## Selecting from aluminium-doped crystals that contain nitrogen by maximum gap near the Fermi level

The task is to find, among 13 aluminium-doped crystals that contain nitrogen, one whose maximum gap near the Fermi level is 1.3 eV within 0.1 eV. Calculations use PBE in VASP, one crystal at a time. For each candidate, the change in volume per atom from earlier calculations is as follows.

```
candidate   crystal structure                                                                defect  change in volume (%)
Si2PbN4                 I-42d                                            Al-doped, cell of 28 atoms                 −3.74
ZnSiN2                    R3m  Al-doped, −1.6% biaxial strain in the (0001) plane, cell of 28 atoms                  0.29
SiGe2Sn3N8               Imm2                                            Al-doped, cell of 28 atoms                 −0.47
Mg4Si3SnN8                 C2                                            Al-doped, cell of 32 atoms                  1.52
Ge2SnN4                    Cc                                            Al-doped, cell of 28 atoms                  0.20
Si5GeN8                  R-3m                                            Al-doped, cell of 56 atoms                 −0.27
Sn3N4                   Fd-3m                                            Al-doped, cell of 28 atoms                 −2.08
Hf3Ge3N8                  P-6                                            Al-doped, cell of 28 atoms                  0.24
YSc2In2N5                R-3m                                            Al-doped, cell of 30 atoms                 −2.30
Si3N4                  P6_3/m                                            Al-doped, cell of 28 atoms                  1.65
Sc2InN3                 P-3m1                                            Al-doped, cell of 36 atoms                 −1.98
Si3Ge3N8                 Imm2                                            Al-doped, cell of 28 atoms                  1.14
HfGeSn2N4                  Cm                                            Al-doped, cell of 32 atoms                 −0.66
```

Among aluminium-doped crystals that contain nitrogen, a larger change in volume per atom has mostly gone with a larger maximum gap near the Fermi level in earlier results, and the choice follows this.

1. Al-doped Si5GeN8 is run first and yields 2.8 eV.
2. Too high, so next is Al-doped YSc2In2N5, with its smaller change in volume per atom (−2.30 %). It comes out at 1.3 eV.

This is the crystal the search was for, and no further candidate is checked.